### Share of Pd replaced by Pt required for a target density of PdSeS (P2_1/c)

Calculations with PBEsol in VASP determine the share of Pd replaced by Pt at which the density of PdSeS (P2_1/c) comes to 6.448 g/cm³, within 0.100 g/cm³. The accessible settings are limited to 0, 25, 50, 75 and 100 %.

First run: 50 %, with 6.911 g/cm³.

Since the result is too high and the direction is not yet known, a second run at 75 % follows, giving 7.376 g/cm³.

A straight line through the last two runs reaches the target at about 25 %. The nearest available setting, 25 %, gives 6.431 g/cm³.

The result is within the tolerance, so the search stops here, after three runs.